In this example, the question is at which share of Al replaced by Ga the mean nearest-neighbour distance of AlN (zinc blende) reaches 1.932 Å, within 0.005 Å. To answer it, we run calculations with SevenNet-l3i5 in SevenNet 0.13.0. For this question, the allowed settings are 0, 25, 50, 87.5 and 100 %. A run at any other setting is not possible.

At 100 %, the first run comes out at 1.969 Å. Because we started at an extreme setting and the result was too high, there is only one direction left to go. Next comes 87.5 %, which gives 1.948 Å. Since the last step helped but did not go far enough, we continue to 25 %, which yields 1.912 Å. From the last two runs, a linear estimate puts the target at roughly 60 %. We take 50 %, the nearest available setting, and obtain 1.921 Å. The search ends without a match. The target of 1.932 Å lies between the results for 50 % and 87.5 %, which are neighbouring settings, but neither result is within the tolerance. The closer one is 50 %, with 1.921 Å. A straight line between the two results reaches the target at about 65 %.